Which of 14 films that contain barium has an ionisation energy of 4.304 eV, to within 0.100 eV? Each candidate is calculated in turn with HSE06@PBE in GPAW. Structural relaxation was carried out separately, with r2SCAN, before these values were calculated.

Each candidate's band gap is already known from earlier work and is given in the table below.

```
candidate       crystal structure                     film  band gap (eV)
BaCd2P2(11-20)              P-3m1                    4.5 Å          1.657
CsBaI3(001)                  Pnma                   10.1 Å          4.664
BaSrTe2(001)                    –  13 Å, Ba at the surface          2.339
Ba2PCl(11-20)                R-3m                    4.6 Å          1.921
BaS(11-20)              NiAs type                    4.4 Å          3.470
BaO(001)                rock salt                    8.2 Å          3.252
BaCl2(111)               fluorite                    8.4 Å          6.609
BaSrF4(100)                P4/nmm                    6.3 Å          7.141
BaNa2S2(11-20)              P-3m1                   11.4 Å          3.275
BaMoS4(001)                I4_1/a                    4.1 Å          2.784
BaSe(110)               rock salt                    9.3 Å          2.808
BaTeS2(100)               P-42_1m                   14.4 Å          2.039
BaTeO3(001)                P2_1/m                   13.5 Å          3.882
BaSe2(010)                   C2/c                    4.8 Å          2.221
```

Among films that contain barium, a larger band gap has mostly gone with a higher ionisation energy in earlier results. The search uses this to pick the next candidate.

The search starts with BaS(11-20), which gives 5.323 eV. The value is above the target. The next candidate has a smaller band gap: BaSe2(010), at 2.221 eV, which gives 5.808 eV. Against expectation, the value for BaSe2(010) is further from the target, so the band gap is only part of the picture. As the result is too high, the search moves to a smaller band gap, choosing BaCd2P2(11-20) (1.657 eV). This gives 4.340 eV. This is the crystal that matches 4.304 eV, so the search finishes here.